Target density of states near the Fermi level of V4InC3 (P6_3/mmc): determination of the biaxial strain in the (0001) plane

Target: a density of states near the Fermi level of 0.715 states/eV per atom for V4InC3 (P6_3/mmc), within 0.010 states/eV per atom, set by biaxial strain in the (0001) plane. Runs use PBE in Quantum ESPRESSO 7.5. Settings other than 0, +1.5, +3 and +4.5 % are not available.

At 0 %, the first result is 0.469 states/eV per atom.

Since the first run, at an extreme setting, came out too low, only the settings on one side remain. Setting +3 % follows and gives 0.628 states/eV per atom.

A straight line through the last two runs reaches the target at about +4.6 %. The nearest available setting, +4.5 %, gives 0.710 states/eV per atom.

The target 0.715 states/eV per atom is met within the tolerance, which ends the search after three runs.

Below, the same runs appear in the order in which they were carried out.

```json
[
  {"strain (%)": 0, "DOS within 0.4 eV of the Fermi level (states/eV per atom)": 0.469},
  {"strain (%)": 3, "DOS within 0.4 eV of the Fermi level (states/eV per atom)": 0.628},
  {"strain (%)": 4.5, "DOS within 0.4 eV of the Fermi level (states/eV per atom)": 0.710}
]
```